The search covers 12 crystals of four elements. The goal is a maximum zone-centre phonon frequency without LO shift of 942.8 cm⁻¹ within 30.0 cm⁻¹, calculated for each candidate in turn with PET-OMAD-S in UPET 0.3.1. Previous calculations supply the mean nearest-neighbour distance of all candidates, listed below.

```
candidate     structure  mean nearest-neighbour distance (Å)
La2CdPtGe2        P-6m2                                 2.77
Cs2Ba2BrCl5        Cmmm                                 3.09
SnPb2Te2S         P-3m1                                 3.05
SiGeSn4P8            Pm                                 2.39
Y2InPdGe4        P4/mmm                                 2.94
Sc2GaIn2N5         R-3m                                 2.23
Hf2TaVC2             Cm                                 2.14
Mg2GeSnSe6           R3                                 2.59
Y2AlBN4            Pmm2                                 1.84
Ga2In3Sb3As2        R3m                                 2.65
CaAlSiH            P3m1                                 2.09
YCd4SbO4         P4/mmm                                 2.31
```

The choice follows a trend from earlier results for crystals of four elements. Where the mean nearest-neighbour distance is larger, the maximum zone-centre phonon frequency without LO shift is mostly lower.

1. For Sc2GaIn2N5, the first candidate, you obtain 619.4 cm⁻¹.
2. The value is too low. Next is Y2AlBN4, whose mean nearest-neighbour distance of 1.84 Å is smaller, and the result is 932.0 cm⁻¹.

The value is close enough to 942.8 cm⁻¹, so this crystal is the answer.